# Biaxial strain in the (11-20) plane and the in-plane stress of MgTiB2O6 (R-3)

This search looked for the biaxial strain in the (11-20) plane that brought the in-plane stress of MgTiB2O6 (R-3) to −2.035 GPa, within 0.400 GPa, using SevenNet-0 calculations in SevenNet. Runs were possible only at -1.6, -0.8, +0.8 and +1.6 %.

At +0.8 %, the first result was 1.924 GPa. The value so far was too high. Since more stretching needs more tensile stress, the next run used −1.6 %, which gave −4.440 GPa. A straight line through the last two runs reached the target at about −0.69 %. The nearest available setting was −0.8 %, which gave −2.116 GPa. This met the target: at −0.8 % the value was −2.116 GPa, after three runs in all.